The question addressed is at which pressure the lattice parameter a of Zr3Ni3Sb4 (I-43d) comes to 9.02 Å, within 0.01 Å. It is answered with PET-OMAD-S calculations in UPET 0.3.1. Only the settings 0, 2.5, 5 and 7.5 GPa are available for runs.

A value of 8.86 Å results from the initial run at 7.5 GPa. The value obtained so far is too low. Since pressure usually shortens the lattice parameters, 2.5 GPa was run next, and 8.96 Å was obtained. The last two runs, joined by a straight line, point to about −0.5 GPa. The nearest setting that can be used is 0 GPa, where 9.02 Å is found. The tolerance is met, and the search is concluded after three runs.